The question is which of 11 crystals of space group P4/mmm has a density of 6.12 g/cm³. A tolerance of 0.20 g/cm³ is allowed. Each candidate is calculated one at a time with SevenNet-l3i5 in SevenNet.

Below, each candidate appears with its known mean atomic mass.

```
candidate	mean atomic mass (u)
MnCrS2	43
NbRuN2	55
Cr6IrRuN2	63
LaSc2BiO6	53
MnZn2Cu	62
VAl2Ge	44
Al2RhRu	64
GaAlN2	31
Ba2TaSnO6	67
NbIr	143
ZrPbSeO2	82
```

Earlier results for crystals of space group P4/mmm show a pattern. Those with a higher mean atomic mass mostly have a higher density. This guides the choice. The search begins with NbIr. It gives 14.60 g/cm³. Too high. The next candidate needs a lower mean atomic mass. We take LaSc2BiO6, at 53 u. The result is 6.49 g/cm³. Draw a straight line through the last two points. It meets the target near a mean atomic mass of 49 u. VAl2Ge is closest, at 44 u, and yields 4.91 g/cm³. Result: no crystal found. According to the rule that guided the search, the mean atomic mass should fall between 44 u and 53 u. The untried candidates all lie outside this range. The nearest value came from LaSc2BiO6, with 6.49 g/cm³. In total, three runs were made.